Pressure as a control on the volume per atom of SiGe2C (P3m1)

The target is a volume per atom of 15.483 Å³ for SiGe2C (P3m1), within 0.100 Å³. We calculate with r2SCAN in VASP to locate the pressure that gives it. Runs are available at 0, 4, 8, 12 and 16 GPa and at no other setting.

At 0 GPa, the first calculation yields 17.831 Å³.

The value so far is too high. Since pressure lowers the volume per atom, the search moves to 4 GPa, which gives 17.095 Å³.

A straight line through the last two runs reaches the target at about 12.8 GPa. The nearest available setting, 12 GPa, gives 15.962 Å³.

From the last two runs, a linear estimate puts the target at about 15.4 GPa. The run at 16 GPa, the nearest available setting, returns 15.505 Å³.

That meets the target of 15.483 Å³ within the tolerance, and the search stops after four runs.